I ask at which biaxial strain in the (0001) plane the density of Ga3In2P5 (R3m) reaches 4.320 g/cm³, within 0.007 g/cm³, and answer it with PET-OMat-S calculations in UPET. I can only run calculations at the following settings: -2.25, -1.5, -0.75 and 0 %.

At 0 % the result is 4.273 g/cm³. The value so far is too low. Since stretching a crystal usually lowers its density, I move to -0.75 %, which gives 4.321 g/cm³. This run settles the question. The setting -0.75 % gives 4.321 g/cm³.